The question is which of 8 crystals of two elements reaches a minimum direct gap of 1.71 eV, within 0.20 eV. Each candidate is calculated in turn, with PBE0 in VASP.

Earlier calculations give the mean nearest-neighbour distance of each candidate. The table lists them.

```
candidate,structure,mean nearest-neighbour distance (Å)
ZnTe,P6_422,2.69
InN,wurtzite,2.16
CdTe,P6_422,2.86
HgS,wurtzite,2.56
BP,zinc blende,1.96
ZnS,wurtzite,2.35
Si3N4,P6_3/m,1.73
BeO,rock salt,1.81
```

The choice uses a trend seen before in crystals of two elements. Crystals of this kind with a larger mean nearest-neighbour distance mostly have a smaller minimum direct gap.

First candidate: BeO. Its minimum direct gap comes out at 11.53 eV.

Above the target. Next candidate: ZnTe, with a larger mean nearest-neighbour distance of 2.69 Å. Result: 1.92 eV.

The result is too high. Next is a crystal with a larger mean nearest-neighbour distance: CdTe, with 2.86 Å. It gives 1.57 eV.

It matches 1.71 eV within the tolerance. The search ends with this crystal.